## Target volume per atom of Li2GeTeO6 (R3): determination of the biaxial strain in the (11-20) plane

At which biaxial strain in the (11-20) plane does the volume per atom of Li2GeTeO6 (R3) reach 9.65 Å³, within 0.01 Å³? Calculations with PBE in VASP 6.6.1 answer this. The choice of setting is restricted to -1.5, -1, -0.5 and 0 %.

First run: 0 %, with 9.79 Å³. With the value too high and given that stretching a crystal usually gives it more volume, the next run uses -0.5 %. It gives 9.72 Å³. The last two runs, joined by a straight line, reach the target at about -1.00 %. The run at -1 %, the nearest setting, yields 9.65 Å³. The result is within the tolerance, so the search stops here, after three runs.